A target longitudinal speed of sound of 7.225 km/s, with a tolerance of 0.070 km/s, is set for YB2 (P6/mmm). The required share of Y replaced by Hf is located by calculations with PBEsol in the unnamed plane-wave code. Only the settings 0, 33.3, 66.7 and 100 % are available for runs.

A value of 8.044 km/s results from the initial run at 33.3 %. This is too high, and one run does not show which way to go, so a second run is made at 0 %. It gives 8.637 km/s. A straight line through the last two runs reaches the target at about 79 %. The nearest available setting, 66.7 %, gives 7.630 km/s. A straight-line estimate through the last two points gives about 94 %. The nearest available setting is 100 %, and it yields 7.242 km/s. The tolerance is met, and the search is concluded after four runs.